# Searching crystals that contain lead for a target formation energy

Which of the 9 crystals that contain lead has a formation energy of −1.35 eV/atom, within 0.07 eV/atom? To answer this, candidates were calculated one after another with PBE in Quantum ESPRESSO. The following table gives the known mean atomic mass of each candidate.

```
candidate   structure  mean atomic mass (u)
HfTiPb2O6         R3m                 73.68
BaPbO3           Imma                 78.51
Pb2ClOF          Cmme                 96.97
SiGePbC           R3m                 79.98
BaAl2PbO6         R32                 49.45
ZnPbTeSe          R3m                119.79
La2AgPbSb4      P-4m2                134.99
Ba3PbS2O10         Cm                 52.71
ZnPbS2           P3m1                 84.17
```

For crystals that contain lead, previous calculations indicate that those with a higher mean atomic mass mostly also have a higher formation energy, and the next candidate was chosen on this basis.

1. For the first candidate, HfTiPb2O6, the calculation gave −2.39 eV/atom.
2. To raise the value, a candidate with a higher mean atomic mass was selected. Pb2ClOF, with 96.97 u, gave −1.59 eV/atom.
3. Since the value was too low, ZnPbTeSe was calculated next, its mean atomic mass of 119.79 u being higher. The result was −0.35 eV/atom.

On the basis of the results obtained so far and the rule that guided the search, the sought crystal should have a mean atomic mass between 96.97 u and 119.79 u. None of the untried candidates falls within this range. The closest value found was that of Pb2ClOF, at −1.59 eV/atom.